Search over the strain along [100] under uniaxial stress for a target mean nearest-neighbour distance of TiTaNb5Ru7 (Amm2)

At which strain along [100] under uniaxial stress does the mean nearest-neighbour distance of TiTaNb5Ru7 (Amm2) come to 2.6532 Å, within 0.0020 Å? This is determined with PET-MAD-S 1.6 in UPET 0.3.1. No settings other than -2, -1, 0, +1 and +2 % were considered in the runs.

The first calculation, at 0 %, results in 2.6600 Å. The result is too high, and stretching a crystal usually moves its atoms apart. The next setting is therefore -1 %, for which 2.6520 Å is obtained. The target of 2.6532 Å is met within the tolerance, and the search is stopped.